Tuning the mean nearest-neighbour distance of BaMg2Bi2 (P-3m1) by share of Bi replaced by As

Calculations with PBEsol in ABINIT serve to establish the share of Bi replaced by As at which BaMg2Bi2 (P-3m1) attains a mean nearest-neighbour distance of 2.84 Å, within 0.01 Å. The available runs are restricted to the settings 0, 25, 50, 75 and 100 %.

Starting at 100 %, the calculation returns 2.82 Å. Because the initial run was made at the extreme setting and its value was too low, the search could continue in one direction only. At 75 % the value is 2.84 Å. This lies within the tolerance, and the search is complete after two runs.